**Finding a wanted band gap among crystals that contain selenium**

Which of 12 crystals that contain selenium has a band gap of 4.0 eV, within 0.2 eV? Each candidate is calculated in turn. The calculations use mTASK in VASP. Before these calculations, the structures had been relaxed with r2SCAN. Each candidate's mean atomic mass is given in the following table.

```
candidate   structure  mean atomic mass (u)
Hg3TeSeS         Imm2                   140
Au2Pd10SeS     I4/mmm                   112
TeSeO4           Ima2                    45
Zn5CdSe2S4       P3m1                    60
IrSnSe         P2_1/c                   130
InCuSe2         I-42d                    84
MgZnSe2           R3m                    62
MgSe        rock salt                    52
MgZn5Se2S4       P3m1                    53
TlAgSe           Pnma                   130
Ba2CdSe2F2      P-4m2                    83
Ca5SeS4          C2/m                    41
```

Among crystals that contain selenium, a higher mean atomic mass mostly goes with a smaller band gap. Earlier results show this. The choice of candidate follows from it.

The first candidate is Au2Pd10SeS. Its band gap comes out at 0.0 eV.

The value falls short. A lower mean atomic mass should help. TeSeO4 has 45 u and gives 4.1 eV.

This crystal is the one sought. The search ends.